To find the biaxial strain in the (10-10) plane at which AuPd (R-3m) attains a density of 15.47 g/cm³, within 0.02 g/cm³, we performed a series of EAM calculations with LAMMPS. Since runs are possible only at 0, +1.2, +2.4 and +3.6 %, the answer is restricted to these values.

Starting at +2.4 %, we obtain 15.63 g/cm³. It is known that stretching a crystal usually lowers its density. As the current result was too high, this pointed to +3.6 % as the next setting, and the run there gave 15.48 g/cm³. The result is thus within the tolerance, and the search concluded after two runs in total.